**Searching point defects in crystals that contain carbon for a chosen change in volume per atom**

The goal is a crystal with a change in volume per atom of 2.44 %, within 0.30 %, from a pool of 11 point defects in crystals that contain carbon. Calculations with PBE, run in VASP, check the candidates one by one.

From earlier calculations, the distance to the site's neighbours of each candidate is already known:

```
candidate,crystal structure,defect,mean distance to neighbours (Å)
Ta2Si3C5,R3m,"As-doped, cell of 30 atoms",2.3915
TiNbCN,R3m,25% Cl,2.4378
Si2GeC3,P3m1,"Ga-doped, cell of 24 atoms",2.0514
Hf3Ti2CN4,R3m,16.7% Pb,2.5400
ZrHf3C4,R-3m,"Mo-doped, cell of 32 atoms",2.2643
Si2GeC,R3m,25% P,2.1218
TiC,rock salt,"B-doped, cell of 54 atoms",2.2138
ZrHf2BC2,P3m1,"Nb-doped, cell of 24 atoms",2.3242
Ti3AlC2,P6_3/mmc,"Si-doped, cell of 48 atoms",2.3283
LiC,Immm,"12.5% Mg, −1.5% biaxial strain in the (100) plane",2.1702
Ca2SiCO6,R32,25% Na,2.5042
```

A pattern from earlier results for point defects in crystals that contain carbon helps here: those whose distance to the site's neighbours is larger mostly have a change in volume per atom that is larger.

For LiC with 12.5% Mg, the first candidate, the result is -1.78 %.

That is too low, so the next candidate should have a larger distance to the site's neighbours: As-doped Ta2Si3C5, at 2.3915 Å. It gives 4.05 %.

The last two results, taken along a straight line, suggest a distance to the site's neighbours of about 2.3304 Å. Among the remaining candidates, Si-doped Ti3AlC2 with 2.3283 Å lies closest. Its result is 2.25 %.

The value lies within the tolerance, which makes this crystal the answer to the search.